# Matching of a target elastic constant C12 within a set of crystals that contain aluminium

Which of 8 crystals that contain aluminium has an elastic constant C12 of 33 GPa, to within 2 GPa, is determined by calculating one candidate after another with PET-OMAD-S in UPET 0.3.1.

Values of formation energy from earlier calculations are given below for all candidates.

<table>
<tr><th>candidate</th><th>formation energy (eV/atom)</th></tr>
<tr><td>ScAlN2 (P4/mmm)</td><td>-1.5667</td></tr>
<tr><td>AlIn2SbAs2 (P3m1)</td><td>-0.1758</td></tr>
<tr><td>AlAgAu (R3m)</td><td>-0.1604</td></tr>
<tr><td>Y3Sc2AlN6 (P3m1)</td><td>-1.7517</td></tr>
<tr><td>AlGaIn2Sb4 (P3m1)</td><td>-0.0778</td></tr>
<tr><td>AlInBi2 (R-3m)</td><td>0.1093</td></tr>
<tr><td>Al2SbP (R-3m)</td><td>-0.1712</td></tr>
<tr><td>Al2CuAgS4 (I-42m)</td><td>-0.7705</td></tr>
</table>

Candidates were chosen with reference to earlier results for crystals that contain aluminium, which show that a higher formation energy mostly goes with a lower elastic constant C12.

The first candidate is Al2SbP, for which an elastic constant C12 of 55 GPa is obtained. A crystal with a higher formation energy is required because the result lies above the target. AlGaIn2Sb4, with a formation energy of -0.0778 eV/atom, is calculated next and gives 32 GPa. As this value lies within the tolerance of the target, the search among the crystals was concluded with this candidate.